Among 15 crystals of four elements, the aim is an elastic constant C13 of 62.5 GPa within 4.0 GPa. Candidates are calculated one after another with PET-MAD-S 1.6 in UPET.

From earlier calculations, the mean nearest-neighbour distance of every candidate is already known, as listed below.

```
candidate   structure  mean nearest-neighbour distance (Å)
Al5SbAs3P         R3m                               2.4560
ScAl2BAs4        P3m1                               2.3428
RbTi2PC          P4mm                               2.3696
LiTa2InN4       I-4m2                               2.1737
Li2MgGe2Sn        R3m                               2.6700
ZnAlAsS           R3m                               2.3613
HfSi4PbN8         R3m                               1.8689
AlIn5As2P4       P3m1                               2.4290
AlGaAg2Te4        I-4                               2.6756
Ba2ZrHfTe6      P-3m1                               3.0803
TaNbCN          P-6m2                               2.2234
Nb2Mo2P3C        P3m1                               2.3941
LiZnAlF6         P312                               1.8547
BaHfSiCl          R3m                               2.8669
LaYNi2Se6      P4/mmm                               2.5304
```

Among crystals of four elements, a larger mean nearest-neighbour distance has mostly gone with a lower elastic constant C13 in earlier results, and the search uses this as a guide.

First comes LiTa2InN4, whose elastic constant C13 comes out as 104.0 GPa. Since the result is too high, the next candidate has a larger mean nearest-neighbour distance. LaYNi2Se6, with 2.5304 Å, gives 63.1 GPa. This is the crystal that was looked for, and the search ends here.